One candidate at a time, calculations with HSE06@PBE in GPAW determine the electron affinity until one of 11 sheets that contain tin gives 3.54 eV within 0.09 eV. The crystal structures come from an earlier relaxation with a different method, rev-vdW-DF2. Earlier calculations give the band gap of each candidate, as the following table lists.

| candidate | form | band gap (eV) |
|---|---|---|
| GeSnSe2 | 4 layers | 1.01 |
| PtSnSe4 | single layer | 1.80 |
| Sn2PbO3 | 2 layers | 2.12 |
| MgSnO2 | single layer | 2.79 |
| GeSnTe2 | single layer | 1.06 |
| Sn2BiSb3Te8 | single layer | 0.86 |
| CdSnCl4 | 2 layers | 3.85 |
| SnPbO2 | single layer | 3.40 |
| SnSO4 | 2 layers | 5.03 |
| BaSn2PbF8 | 2 layers | 5.03 |
| GeSnSb4Te8 | single layer | 0.87 |

For sheets that contain tin, earlier results link a larger band gap to a smaller electron affinity in most cases. The choice of the next candidate follows this trend. Sn2BiSb3Te8 comes first and gives 4.08 eV. The value is too high, so Sn2PbO3, with a larger band gap of 2.12 eV, comes next and gives 2.87 eV. A straight line through the last two results reaches the target at a band gap near 1.42 eV. Nearest among those left is GeSnTe2 (1.06 eV), with a result of 3.59 eV. This crystal meets the target of 3.54 eV, so no further candidate follows.